Using PBE in FLEUR MaX-R8.1, we searched for the pressure giving a minimum direct gap of 2.88 eV for Sr2TiSnO6 (I4/m), to within 0.02 eV. Runs were possible only at 0, 2, 4, 6 and 8 GPa.

At 8 GPa, the first result was 3.17 eV. With the first run at one end of the range and its value too high, the remaining settings all lay on one side. We ran 6 GPa next and obtained 3.10 eV. Following a straight line through the previous two runs to about −0.3 GPa, we ran at the nearest setting, 0 GPa, and obtained 2.85 eV.

With the target between the values at 0 GPa and 6 GPa, the next choice was 4 GPa. This gave 3.02 eV. The results at 0 GPa and 4 GPa bracketed the target. A run at 2 GPa, between the two, gave 2.93 eV. No available setting reached the target of 2.88 eV within the tolerance. It lay between the results for the neighbouring settings 0 GPa and 2 GPa, of which 0 GPa was closer at 2.85 eV. Drawing a straight line between the two gave about 0.7 GPa.